Finding the share of Si replaced by Ge that gives SiO2 (P6_3/mmc) a chosen lattice parameter a

We want to find the share of Si replaced by Ge at which the lattice parameter a of SiO2 (P6_3/mmc) comes to 5.261 Å, to within 0.020 Å, and use MACE-MPA-0+D3(BJ) calculations in MACE for this purpose. Runs exist for 0, 25, 50, 75 and 100 % and for no other settings, so the question has to be answered on this grid.

A first calculation at 50 % yields 5.450 Å. Too high, then. To learn which way to go, a second run is made at 75 %, and it gives 5.543 Å.

The last step went the wrong way, so the next run is at 0 %, on the other side. It gives 5.264 Å. The result therefore meets the target of 5.261 Å within the tolerance, and we end the search.